Screening of crystals of space group P3m1 that contain tellurium for a target band gap

Target: a band gap of 1.22 eV, within 0.03 eV, among 10 crystals of space group P3m1 that contain tellurium. Each candidate is calculated in turn with HSE06@PBE in GPAW 26.7.0. A separate r2SCAN relaxation preceded these calculations. The mean atomic mass of each candidate is already known and is listed below.

| candidate | mean atomic mass (u) |
|---|---|
| Cd3Te2Se | 112 |
| Cd4Te3Se | 114 |
| HgPbTeSe | 154 |
| MgZnTe2 | 86 |
| MgCd2Te2Se | 97 |
| LaBiTe2F2 | 107 |
| CdPbTeSe | 132 |
| Zn5HgTe6 | 108 |
| Zn3Cd3TeS5 | 68 |
| ZnPbTeSe | 120 |

Earlier results for crystals of space group P3m1 that contain tellurium show that those with a higher mean atomic mass mostly have a smaller band gap. This was used to guide the choice.

For Cd3Te2Se, taken first, the band gap is 0.92 eV.

Below target, so the next candidate has a lower mean atomic mass: MgCd2Te2Se at 97 u, giving 1.56 eV.

Linear estimate: a mean atomic mass of about 105 u. Nearest remaining candidate: LaBiTe2F2, at 107 u. Result: 1.23 eV.

This crystal is the one sought, and the search ends.